Find, with PBE in CP2K, the pressure that gives Si3Ge5 (P3m1) a lattice parameter c of 13.007 Å within 0.006 Å. The search is restricted to the settings 0, 0.5, 1, 1.5 and 2 GPa.

A first run at 0 GPa yields 13.099 Å. Pressure usually shortens the lattice parameters. With the value too high, the search moves to 1 GPa, which gives 13.039 Å. A straight line through the last two runs reaches the target near 1.53 GPa. The nearest available setting, 1.5 GPa, gives 13.010 Å. This is within the tolerance of the target, so the search ends.